### Setting the density of CS2 (Pbcn) through the pressure

We want to know at which pressure the density of CS2 (Pbcn) comes to 1.703 g/cm³, give or take 0.020 g/cm³. The calculations were done with HSE06+D3 in VASP. I should say that runs are possible at 0, 0.5, 1, 1.5 and 2 GPa and at nothing in between.

The first run was at 1.5 GPa, with a result of 1.745 g/cm³.

The value so far is too high. Since pressure raises the density, the next setting belongs on the side that corrects this, so I tried 1 GPa, which gives 1.660 g/cm³.

The two neighbouring settings 1 GPa and 1.5 GPa give results on either side of 1.703 g/cm³, and neither is within the tolerance. The better of them is 1.5 GPa, with 1.745 g/cm³. A straight line between the two results meets the target at about 1.25 GPa, which falls between the available settings.